Finding a target band gap among crystals that contain aluminium

Search among 10 crystals that contain aluminium for a band gap of 4.4 eV, within 0.1 eV. Each band gap is calculated separately, with PBE in GPAW. The crystal structures were relaxed beforehand with a different method, PBEsol.

Known beforehand: the mean atomic mass of every candidate.

| candidate | structure | mean atomic mass (u) |
|---|---|---|
| AlGa3AsP3 | Amm2 | 50.5 |
| Hf4Al6AgAu | C2/m | 98.4 |
| Al5InSb2As4 | Pmm2 | 66.1 |
| AlIn2Sb3 | P-3m1 | 103.7 |
| ScAlIn2As4 | P3m1 | 75.2 |
| ScAlGa2Se6 | R3 | 68.5 |
| YSc2AlO6 | R3 | 30.2 |
| AlGaSbP | R3m | 62.4 |
| ZnAlPd | half-Heusler | 66.3 |
| Nb6AlBi | Pm-3 | 99.2 |

The choice rests on earlier results for crystals that contain aluminium. In these, the band gap mostly falls as the mean atomic mass rises.

For ZnAlPd, the first candidate, the calculation gives 0.0 eV. The result is below the target. So the next pick is YSc2AlO6, with a lower mean atomic mass of 30.2 u. It gives 4.5 eV. The tolerance is met, so this is the crystal we wanted.